**Setting the biaxial strain in the (0001) plane to obtain a target mean nearest-neighbour distance for CdHgTeSe (R3m)**

Our question concerns CdHgTeSe (R3m): what biaxial strain in the (0001) plane brings its mean nearest-neighbour distance to 2.7335 Å, give or take 0.0020 Å? To find out, we run PET-MAD-S 1.6 calculations in UPET. For this task, the runs have been set up at 0, +1, +2 and +3 % and at no other settings.

We begin with a run at 0 %, which gives 2.7244 Å. Our current result is too low, and we know that stretching a crystal usually moves its atoms apart. This tells us which side of the range to search, and the next run, with +2 %, gives 2.7449 Å.

If we draw a straight line through the two most recent results, it meets the target near +0.9 %. We therefore run at +1 %, the closest setting we can use, and get 2.7348 Å. This result is within the tolerance, which completes the search.

Taken together, the calculations above make up the following list of runs, given in chronological order.

\begin{tabular}{lr}
\hline
strain (\%) & mean nearest-neighbour distance (Å) \\
\hline
0 & 2.7244 \\
2 & 2.7449 \\
1 & 2.7348 \\
\hline
\end{tabular}